What biaxial strain in the (0001) plane puts the mean nearest-neighbour distance of MoSe2 (R3m) at 2.504 Å? Within 0.001 Å is good enough. We try settings one by one with LDA in CP2K. Runs are possible at -3, -2, -1 and 0 %. That's the full list.

Let's begin at 0 %. We get 2.511 Å.

Our value is too high. Because stretching a crystal usually moves its atoms apart, the next step is -1 %. It gives 2.505 Å. That is within the tolerance. We stop here.